**Finding the biaxial strain in the (001) plane that gives SiO2 (rutile) a chosen density**

Calculations with PBE in VASP 6.6.1 are used to find out at which biaxial strain in the (001) plane the density of SiO2 (rutile) equals 4.13 g/cm³, within 0.01 g/cm³. Only the following settings are available for runs: -1.5, -0.75, 0, +0.75 and +1.5 %.

A first calculation at −0.75 % yields 4.18 g/cm³.

The value so far is too high. Since stretching a crystal usually lowers its density, the next setting should be 0 %. The run at 0 % gives 4.13 g/cm³.

Since this is within the tolerance, the search is finished after two runs.